# Finding the strain along [1-100] under uniaxial stress at which ScGa2InO6 (R3) reaches a chosen transverse strain

Using SevenNet 0.13.0 with SevenNet-0, several runs were made to find the strain along [1-100] under uniaxial stress at which ScGa2InO6 (R3) has a transverse strain of -0.6 %, allowing a difference of 0.1 %. Only a fixed set of settings is available for the runs, namely -2, -1, +1 and +2 %.

The first run, at -2 %, gives 0.7 %. Because a crystal that is stretched in one direction usually shrinks across it, and the value at this point is too high, it makes sense to move to +1 %. This run gave -0.3 %. Drawing a straight line through the last two results puts the target at about +1.9 %. The closest available setting is +2 %, and there the value is -0.7 %. This meets the target of -0.6 % within the tolerance, and the search ends.

To make the steps easier to follow, every run described above is listed in the table below in the order it was made.

```
strain (%),transverse strain (%)
-2,0.7
1,-0.3
2,-0.7
```